Looking for the biaxial strain in the (001) plane that puts the mean nearest-neighbour distance of SrCaTi2O6 (Pmm2) at 1.990 Å to within 0.001 Å, using PBE calculations in the unnamed plane-wave code. The available settings are limited to -1.5, -1, -0.5 and 0 %, and the answer must be sought among these.

First run at -1 %: 1.997 Å. -1.5 % is the next setting to try, since the current value is too high and stretching a crystal usually moves its atoms apart. It comes out at 1.990 Å. Good enough. At -1.5 % the result is 1.990 Å, so we stop here after two runs.